Aim of this series: pick out, from 12 crystals of space group P-42m, a crystal with a maximum zone-centre phonon frequency without LO shift of 787.36 cm⁻¹ within 10.00 cm⁻¹, calculating one candidate at a time with SevenNet-0 in SevenNet.

Known from previous calculations, the volume per atom of the candidates was as follows.

```
candidate      volume per atom (Å³)
NaCa2LaTi4O12                11.659
Si5GeSn2                     23.804
Si5Sn2C                      20.068
ZrHf2SnO8                    11.524
YAl2InN4                     13.790
MgZn2SnO4                    14.071
Mg5CdSb4                     29.667
LiAgO                        15.377
ScAl2InN4                    12.858
YGa2InN4                     14.464
Si5Sn2Pb                     26.524
Al2InAsN4                    12.899
```

Previous results for crystals of space group P-42m had shown that the maximum zone-centre phonon frequency without LO shift was mostly lower where the volume per atom was larger. This was used to pick candidates.

The search began with Si5Sn2C. Result: 585.37 cm⁻¹.

To bring the value up toward the target, a smaller volume per atom was tried: NaCa2LaTi4O12, at 11.659 Å³, which gave 785.27 cm⁻¹.

Its result lay within the tolerance, so this was the crystal looked for. The search ended after two runs.